We look for the pressure that brings the band gap of LiF (rock salt) to 10.456 eV (tolerance 0.050 eV), calculating with r2SCAN in Quantum ESPRESSO. Runs are only possible at the settings 0, 2.5, 5, 7.5 and 10 GPa.

The first run, at 2.5 GPa, gives 10.736 eV. That is too high, and one run does not show which way to go, so a second run is made at 0 GPa. It gives 10.456 eV. This meets the target of 10.456 eV within tolerance, and the search ends after two runs in total.